## Determination of the biaxial strain in the (001) plane giving a set mean nearest-neighbour distance for MnSi (P2_13)

Question: at which biaxial strain in the (001) plane does the mean nearest-neighbour distance of MnSi (P2_13) reach 2.280 Å, within 0.001 Å? Answered by calculations with PET-OMat-S in UPET. Runs can be made only at -1.5, -1, -0.5 and 0 %.

First run, at 0 %: 2.290 Å.

The value so far is too high. Since stretching a crystal usually moves its atoms apart, the next setting is −1 %, on the side this indicates. It gives 2.279 Å.

This is close enough to the target, and the search ends here after two runs.